Crystals of two elements: which one has the wanted entropy at 298 K

This search covers 14 crystals of two elements. The goal is an entropy at 298 K of 40 J/(K·mol of atoms), within 1 J/(K·mol of atoms). Each candidate is calculated in turn with PBEsol in Quantum ESPRESSO. For reference, the table gives the mean nearest-neighbour distance of all candidates. The numbers are from earlier calculations.

\begin{tabular}{lr}
\hline
candidate & mean nearest-neighbour distance (Å) \\
\hline
SnO2 (rutile) & 2.0693 \\
Al2Os (I4/mmm) & 2.6028 \\
BeO (P4\_2/mnm) & 1.6181 \\
MgAu (CsCl type) & 2.8200 \\
YN (rock salt) & 2.4278 \\
TaNb (CsCl type) & 2.8358 \\
BaS (rock salt) & 3.1713 \\
TaAs (I4\_1md) & 2.5962 \\
ScNi (CsCl type) & 2.7010 \\
Rh2P (antifluorite) & 2.3751 \\
Rb2Te (antifluorite) & 3.6507 \\
CdS (zinc blende) & 2.5265 \\
CaO (rock salt) & 2.3838 \\
NbC (NiAs type) & 2.2230 \\
\hline
\end{tabular}

Candidates are chosen with one trend in mind. In earlier results for crystals of two elements, those with a larger mean nearest-neighbour distance mostly show a higher entropy at 298 K.

The search starts with BeO. The result is 7 J/(K·mol of atoms).

The last result is too low. A larger mean nearest-neighbour distance should help, so TaNb (2.8358 Å) is calculated. It gives 38 J/(K·mol of atoms).

This is too low. So a crystal with a larger mean nearest-neighbour distance is next: BaS, with 3.1713 Å. It gives 39 J/(K·mol of atoms).

This crystal meets the target. No further candidates were checked.